Tuning the lattice parameter a of Zn2SeS (R3m) by pressure

For Zn2SeS (R3m), the pressure is sought at which the lattice parameter a equals 3.857 Å within a tolerance of 0.004 Å. The lattice parameter a is calculated with r2SCAN using VASP. Calculations are available only at 0, 1.5, 3 and 4.5 GPa.

Initially, a run is made at 0 GPa. It returns 3.907 Å.
Pressure usually shortens the lattice parameters, as is known. As the value so far is too high, the search continues with 1.5 GPa, which produces 3.881 Å.
A straight line through the two most recent results suggests the target near 2.9 GPa. The closest available setting is at 3 GPa, and there the value is 3.856 Å.
The result meets the target of 3.857 Å within the tolerance, so the search stops after three runs.